For KFeSe2 (C2/c), the biaxial strain in the (001) plane was varied to bring the volume per atom to 28.45 Å³, within 0.09 Å³. Each run was a SevenNet-l3i5 calculation in SevenNet. Runs were possible only at the settings -1, 0, +1 and +2 %, so the calculations were limited to these values.

The first setting tried was 0 %, and the result was 27.73 Å³. At this point the value was too low. From physics, stretching a crystal usually gives it more volume. Following this, +1 % was run next and gave 28.16 Å³. The last two runs, joined by a straight line, pointed to about +1.7 %. Since the nearest available setting was +2 %, the run was made there. It gave 28.60 Å³. Although the target of 28.45 Å³ fell between the results of +1 % and +2 %, neither of these neighbouring settings came within the tolerance, so the search found no setting. The nearest result was 28.60 Å³, obtained with +2 %. Linear interpolation placed the target at roughly +1.7 %.

The runs were recorded in the table below in the same order as they were made.

```json
[
  {"strain (%)": 0, "volume per atom (Å³)": 27.73},
  {"strain (%)": 1, "volume per atom (Å³)": 28.16},
  {"strain (%)": 2, "volume per atom (Å³)": 28.60}
]
```